This section finds, by SevenNet-0 calculations in SevenNet, the biaxial strain in the (110) plane at which the volume per atom of TaFePb2O6 (P4/mmm) comes within 0.030 Å³ of 12.830 Å³. Calculations are available only at -3.6, -2.4, -1.2 and 0 %.

Run 1: 0 %, result 13.234 Å³. It is known that stretching a crystal usually gives it more volume. As the value so far is too high, the search continued with -2.4 %. The result was 12.851 Å³. This is within the tolerance of the target, and the search ends.